### Target minimum direct gap of Sc3Al3Ga2P8 (Cmm2): scan over biaxial strain in the (001) plane

This search looked for the biaxial strain in the (001) plane at which Sc3Al3Ga2P8 (Cmm2) had a minimum direct gap of 0.72 eV, within 0.01 eV. All runs used PBEsol in VASP 6.6.1. Only the settings -1.6, -0.8, 0, +0.8 and +1.6 % were accessible to the calculations.

The search began with a run at 0 % and a result of 0.77 eV. The value was above the target. Since a single run gave no direction, we tried -0.8 % next, which gave 0.72 eV. This met the requirement, and no further runs were made.